**Screening films that contain niobium by surface energy**

We search among 8 films that contain niobium for one with a surface energy of 2.651 J/m² within 0.050 J/m², computing one candidate after the other with r2SCAN in VASP. The table below lists the mean nearest-neighbour distance for each candidate, taken from earlier calculations.

<table>
<tr><th>candidate</th><th>crystal structure</th><th>film</th><th>mean nearest-neighbour distance (Å)</th></tr>
<tr><td>NbAsP(100)</td><td>C2/m</td><td>4.0 Å</td><td>2.32</td></tr>
<tr><td>Ta2NbSi6(001)</td><td>C222</td><td>6.6 Å</td><td>2.60</td></tr>
<tr><td>TaNbO5(010)</td><td>P2_1/m</td><td>9.6 Å</td><td>1.88</td></tr>
<tr><td>NbIrSi(001)</td><td>Pnma</td><td>14.5 Å</td><td>2.48</td></tr>
<tr><td>Zr3HfNbN5(010)</td><td>Imm2</td><td>6.8 Å</td><td>2.19</td></tr>
<tr><td>NbRh(110)</td><td>P4/mmm</td><td>8.0 Å</td><td>2.73</td></tr>
<tr><td>Nb3MoCN2(100)</td><td>I4mm</td><td>8.7 Å</td><td>2.12</td></tr>
<tr><td>TiNbCu2(110)</td><td>P4mm</td><td>6.6 Å</td><td>2.54</td></tr>
</table>

For films that contain niobium, earlier results link a larger mean nearest-neighbour distance mostly to a higher surface energy. We pick candidates with this in mind. We start with Zr3HfNbN5(010), which gives 1.555 J/m². The value lies below the target, so the next candidate has a larger mean nearest-neighbour distance: Ta2NbSi6(001) at 2.60 Å, giving 2.515 J/m². Fitting a straight line to the last two results places the target at a mean nearest-neighbour distance of about 2.66 Å. NbRh(110), at 2.73 Å, is the closest of those left, and its result is 2.660 J/m². This meets the target 2.651 J/m², so this crystal is the one we look for. The search ends after three runs.